Adjustment of the volume per atom of ZrO2 (P4_2/nmc) through the strain along [110] under uniaxial stress

Calculations with PBEsol, performed in VASP, are used to find the strain along [110] under uniaxial stress that brings the volume per atom of ZrO2 (P4_2/nmc) to 11.094 Å³ within 0.010 Å³. The set of settings for which runs are possible is limited to -2, -1, 0, +1 and +2 %.

Starting at +1 %, the calculation yields 11.166 Å³.

The last value was found to be too high. This points to the side of 0 %, because stretching a crystal usually gives it more volume, and a value of 11.099 Å³ was obtained with that setting. This result meets the target within the tolerance. The search was accordingly concluded, two runs having been made in all.